I wanted one of 9 crystals of space group F-43m with a formation energy of -2.65 eV/atom, within 0.10 eV/atom. The candidates were calculated one by one with PBEsol in VASP 6.6.1.

These are the mean nearest-neighbour distance values from earlier calculations, one per candidate:

<table>
<tr><th>candidate</th><th>mean nearest-neighbour distance (Å)</th></tr>
<tr><td>CaMg4Sc</td><td>3.1433</td></tr>
<tr><td>SrZrVPbO6</td><td>2.1092</td></tr>
<tr><td>ZnNiCuAu</td><td>2.5698</td></tr>
<tr><td>Na2GaIn</td><td>3.0651</td></tr>
<tr><td>FeCoNi2</td><td>2.4029</td></tr>
<tr><td>ScAlCdCu</td><td>2.7973</td></tr>
<tr><td>BaNaHfNbO6</td><td>2.1702</td></tr>
<tr><td>ZrAlFe4</td><td>2.5099</td></tr>
<tr><td>GaAlSb2</td><td>2.6546</td></tr>
</table>

Earlier results for crystals of space group F-43m show that a larger mean nearest-neighbour distance mostly goes with a higher formation energy, so that's a useful guide for picking the next candidate. Starting with Na2GaIn, the calculated formation energy is -0.09 eV/atom. That's too high, so next is a crystal with a smaller mean nearest-neighbour distance: FeCoNi2, at 2.4029 Å. It gives 0.05 eV/atom. FeCoNi2 went in the opposite direction to what the mean nearest-neighbour distance suggested, so the mean nearest-neighbour distance is only a rough guide. Since the result is above the target, I picked a crystal with a smaller mean nearest-neighbour distance, SrZrVPbO6 with 2.1092 Å, and got -2.68 eV/atom. This crystal fits -2.65 eV/atom, which means the search is over after three runs.